Finding a crystal with a given work function among sheets that contain hafnium

Target: a work function of 4.95 eV, within 0.04 eV, from a pool of 13 sheets that contain hafnium. Each run covers one candidate, using r2SCAN in GPAW.

Earlier calculations give the mean nearest-neighbour distance of each candidate, listed below.

```
candidate    mean nearest-neighbour distance (Å)
HfTaSe2S2                                   2.53
HfVTeSeS2                                   2.53
HfTaTe2S2                                   2.60
HfTeS                                       2.68
HfVTe2S2                                    2.57
HfVSe2S2                                    2.49
ZrHfTe2S2                                   2.66
HfMo2S6                                     2.45
HfSn2Te4Se2                                 2.80
Hf2PTe2                                     2.73
ZrHfTaS6                                    2.50
HfTaTeSeS2                                  2.57
HfSiTe                                      2.77
```

Guiding the search is a trend seen earlier in sheets that contain hafnium, whose members with a larger mean nearest-neighbour distance mostly show a smaller work function.

First up is HfVTe2S2: 5.40 eV. Above target, so we choose a larger mean nearest-neighbour distance. HfTeS (2.68 Å) gives 5.02 eV. A linear estimate based on the last two results gives a mean nearest-neighbour distance of about 2.70 Å. Of the remaining crystals, Hf2PTe2 is closest at 2.73 Å, and its result is 4.97 eV. With this result, the crystal that was looked for is found after three runs.